## Matching a target electronic permittivity among crystals of three elements

Which of 13 crystals of three elements has an electronic permittivity of 6.0, within 0.3? The electronic permittivity is calculated for one candidate at a time with r2SCAN in the unnamed code.

The table below gives the minimum direct gap of each candidate, taken from earlier calculations.

| candidate | structure | minimum direct gap (eV) |
|---|---|---|
| ZrTi3O8 | Pm | 3.623 |
| GaAlN2 | Pmc2_1 | 3.565 |
| AlCuS2 | I-42d | 2.283 |
| AlAgSe2 | I-42d | 1.786 |
| LaCuO2 | P6_3/mmc | 2.760 |
| Ga2AsP | P-4m2 | 1.568 |
| ZrTiO4 | I-4m2 | 2.926 |
| CaMgC4 | Cmmm | 2.979 |
| Na2MoO4 | spinel | 4.875 |
| Al5B3N8 | Pm | 4.534 |
| BaIF | P4/nmm | 4.529 |
| Ga3AsP2 | P3m1 | 1.715 |
| MgNb2O6 | C2/m | 4.409 |

Earlier results on crystals of three elements give a trend. Where the minimum direct gap is larger, the electronic permittivity is mostly lower. The choice of candidate follows it.

Ga3AsP2 goes first and gives 10.0. The value is too high. So the next pick is ZrTi3O8, whose minimum direct gap is larger, at 3.623 eV. It gives 3.7. Joining the last two results with a straight line gives a target minimum direct gap of about 2.926 eV. Next is ZrTiO4, the closest left at 2.926 eV. It gives 5.1. A straight line through the last two results puts the target at a minimum direct gap of about 2.478 eV. Of the candidates left, AlCuS2 is closest, at 2.283 eV. It gives 6.0. This is the crystal that was sought. The search ends.